## Searching crystals of space group Pm for a target bulk modulus

The bulk modulus of 11 crystals of space group Pm is calculated one by one with PET-OMat-S in UPET 0.3.1 until one comes within 4.0 GPa of 113.0 GPa.

The following table lists the volume per atom of each candidate, taken from earlier calculations.

```json
[
  {"candidate": "AlInAsP", "volume per atom (Å³)": 24.816},
  {"candidate": "Zr4As5P3", "volume per atom (Å³)": 18.378},
  {"candidate": "AlGa5N6", "volume per atom (Å³)": 11.562},
  {"candidate": "Co6NiRh", "volume per atom (Å³)": 11.340},
  {"candidate": "Cu3AgP4Se4", "volume per atom (Å³)": 20.651},
  {"candidate": "Ti2NiIrSi4", "volume per atom (Å³)": 13.991},
  {"candidate": "Pd3PtSi4", "volume per atom (Å³)": 15.151},
  {"candidate": "TiNi2PdSi4", "volume per atom (Å³)": 13.885},
  {"candidate": "NiPt2RuGe4", "volume per atom (Å³)": 15.736},
  {"candidate": "Al6Sb4AsP", "volume per atom (Å³)": 27.316},
  {"candidate": "Al2GaIn3As6", "volume per atom (Å³)": 26.509}
]
```

Since earlier results for crystals of space group Pm show that those with a larger volume per atom mostly have a lower bulk modulus, the volume per atom of each candidate offered a guide to where its bulk modulus would lie.

1. For the first candidate, AlInAsP, the calculated bulk modulus is 63.4 GPa.
2. This is too low, so a crystal with a smaller volume per atom is next: Cu3AgP4Se4, whose volume per atom is 20.651 Å³. It gives 63.4 GPa.
3. The result lies below the target. The next candidate therefore has a smaller volume per atom: TiNi2PdSi4, at 13.885 Å³, which gives 137.2 GPa.
4. A straight line through the last two results puts the target at a volume per atom of about 16.104 Å³. Of the candidates left, NiPt2RuGe4 comes nearest (15.736 Å³), and it gives 145.1 GPa.
5. With NiPt2RuGe4, the result moved in the wrong direction, so the volume per atom does not fully determine the outcome. The search continues from here. With the value too high, a candidate with a larger volume per atom follows. Zr4As5P3, whose volume per atom is 18.378 Å³, gives 114.5 GPa.

The search ends here, as this crystal is the one that was looked for.